We screen 9 crystals that contain tin for a formation energy of −2.7243 eV/atom, with a tolerance of 0.1000 eV/atom. Each calculation uses PBEsol in SIESTA and treats a single candidate. The table gives the volume per atom of the candidates, taken from earlier calculations.

\begin{tabular}{lr}
\hline
candidate & volume per atom (Å³) \\
\hline
HfSnO4 (P2\_1/m) & 11.5 \\
Ba2NbSnO6 (P4/mmm) & 14.5 \\
PtSn3Se2S6 (C2) & 23.7 \\
Ge2Sn9C (P3m1) & 30.2 \\
CuPd5Sn6 (P-3m1) & 19.8 \\
Ge3SnTe2Se2 (C2/m) & 25.4 \\
CuPdSn (I4/mmm) & 16.4 \\
In2Au2SnSb (P-4m2) & 24.8 \\
CsKSn2Cl6 (P4/mmm) & 33.5 \\
\hline
\end{tabular}

Among crystals that contain tin, those with a larger volume per atom mostly have a higher formation energy, according to earlier results. The search uses this trend.

Our first candidate, CuPd5Sn6, yields −0.3988 eV/atom. The result is too high. We therefore pick a crystal with a smaller volume per atom: HfSnO4, at 11.5 Å³. It gives −2.7184 eV/atom. With this result inside the tolerance, the search identifies this crystal and stops.